**Identification of a crystal with a target mean nearest-neighbour distance among crystals of space group Pnma**

Among 14 crystals of space group Pnma, one is to be found whose mean nearest-neighbour distance equals 2.75 Å within a tolerance of 0.05 Å. The candidates are calculated one after another, with PET-OMAD-S in UPET. For all candidates, the mean atomic mass is known in advance. The values are as follows.

| candidate | mean atomic mass (u) |
|---|---|
| In2Se3 | 93.3 |
| CaH2 | 14.0 |
| TiSO5 | 22.8 |
| Rh2Sn | 108.2 |
| TiCoSi | 45.0 |
| PdSi | 67.3 |
| TlAgSe | 130.4 |
| LiHgTe | 111.7 |
| ZrAs2 | 80.4 |
| SrCaGe | 66.8 |
| HfFeSi | 87.5 |
| Na2S | 26.0 |
| Li2HClO | 13.3 |
| PdB | 58.6 |

Earlier results for crystals of space group Pnma show that those with a higher mean atomic mass mostly have a larger mean nearest-neighbour distance. This is used to guide the choice of the next candidate.

The first candidate is TiCoSi, and its mean nearest-neighbour distance is found to be 2.37 Å. The value lies below the target. A candidate with a higher mean atomic mass is therefore needed, and ZrAs2, with 80.4 u, is calculated, giving 2.71 Å. The search is concluded here, as this crystal gives the required value.